Among 13 crystals of space group P2/m, one is sought whose effective hole mass equals 1.86 mₑ within 0.07 mₑ. The candidates are calculated one after the other with PBEsol in CP2K 2026.2. The table below lists the minimum direct gap of each candidate, as obtained in earlier calculations.

```
candidate   minimum direct gap (eV)
ZrHf3O8                         3.7
BaSrAs4O12                      3.4
HfGe3O8                         1.2
YScAl2N4                        0.6
Hf2GeSnO8                       1.7
BaSrP4O12                       5.2
Sc2AlGaN4                       1.1
Hf2SiGeO8                       1.7
TiGe3O8                         1.1
YSc2InN4                        0.7
BaSrNb4O12                      3.7
Ge3SnO8                         0.6
ScAl2GaN4                       1.8
```

Since earlier results for crystals of space group P2/m show that a larger minimum direct gap mostly accompanies a larger effective hole mass, this relation serves as a guide in choosing among the candidates. Starting with Ge3SnO8, the calculated effective hole mass is 1.53 mₑ. Since the value is too low, a candidate with a larger minimum direct gap is chosen, namely HfGe3O8 (1.2 eV). The calculation gives 1.51 mₑ. For HfGe3O8, the result moved in the wrong direction, which shows that the minimum direct gap is not the sole guide. The search is continued. To raise the result, the search moves to a larger minimum direct gap: ScAl2GaN4, with 1.8 eV, gives 0.55 mₑ. The value for ScAl2GaN4 departs from the target, contrary to expectation from the minimum direct gap. Other factors evidently play a part. The search proceeds. Since the value is too low, a candidate with a larger minimum direct gap is chosen, namely BaSrP4O12 (5.2 eV). The calculation gives 2.72 mₑ. The value is too high. Taking ZrHf3O8 next, whose minimum direct gap is 3.7 eV and thus smaller, gives 1.82 mₑ. As this agrees with the target value of 1.86 mₑ within the tolerance, this crystal is the one sought.